Solution: choosing the biaxial strain in the (001) plane that gives Ga3AlAs4 (P-4m2) its wanted band gap

Using PBEsol in GPAW 26.7.0, runs at several settings of biaxial strain in the (001) plane are made until the band gap of Ga3AlAs4 (P-4m2) lies within 0.020 eV of 0.575 eV. Only the following settings are available: -1, 0, +1 and +2 %.

The first run, at 0 %, gives 0.706 eV.

One run cannot tell which way lowers the value, so the next is at −1 %. It gives 0.747 eV.

Turning around after the wrong step, the run at +1 % gives 0.572 eV.

Here the result meets the target of 0.575 eV within the tolerance, and the search is finished.